# Selecting from crystals that contain aluminium by effective hole mass

Which of 11 crystals that contain aluminium reaches an effective hole mass of 0.896 mₑ, within 0.030 mₑ? We answer this with GLLB-SC in GPAW, calculating one candidate at a time. The crystal structures come from an earlier relaxation with PBEsol.

Earlier calculations give the minimum direct gap of each candidate, listed below.

\begin{tabular}{lr}
\hline
candidate & minimum direct gap (eV) \\
\hline
Al2GaSb3 (I-4m2) & 1.3 \\
Al3GaAsP3 (Cm) & 2.8 \\
MgAl2C2 (P-3m1) & 4.4 \\
AlBO3 (R-3c) & 10.1 \\
GaAlN2 (Pmn2\_1) & 4.7 \\
Al2GaAs3 (Imm2) & 2.6 \\
AlBP2 (P3m1) & 1.7 \\
AlAs (wurtzite) & 3.1 \\
AlGaCu2Se4 (I-4) & 1.7 \\
AlGa2InP4 (P-4m2) & 2.4 \\
Al2InAs3 (Imm2) & 2.1 \\
\hline
\end{tabular}

For crystals that contain aluminium, earlier results link a larger minimum direct gap to a larger effective hole mass in most cases, and the choice of the next candidate follows this trend.

We start with Al2InAs3, whose effective hole mass comes out as 0.254 mₑ. Since the value is too low, we move to a larger minimum direct gap and calculate GaAlN2 (4.7 eV), which yields 0.659 mₑ. To raise the value, the next candidate is AlBO3, with a larger minimum direct gap of 10.1 eV. It gives 1.451 mₑ. The results so far and the search rule suggest that the wanted crystal should have a minimum direct gap between 4.7 eV and 10.1 eV. No untried candidate falls in this range, so the search stops here. Across three runs, the closest value is 0.659 mₑ, for GaAlN2.